**Tuning the in-plane stress of InAlN2 (P3m1) by adjusting the biaxial strain in the (10-10) plane**

This search looks for the biaxial strain in the (10-10) plane that brings the in-plane stress of InAlN2 (P3m1) to -4.444 GPa, with a tolerance of 0.700 GPa, using PBEsol calculations run in VASP. The available settings for this search are -2, -1, +1 and +2 %, so the answer has to be taken from these alone.

Starting at -1 %, we obtain -3.180 GPa. Because more stretching needs more tensile stress, a result that is too high tells us which side of the range to try next. We therefore choose -2 % and obtain -6.436 GPa. The search ends without a setting inside the tolerance. The target of -4.444 GPa falls between the results for -2 % and -1 %, which are adjacent among the available settings, yet both miss it. -1 % comes closest, with -3.180 GPa. Interpolating linearly between the two gives an estimate of about -1.4 %.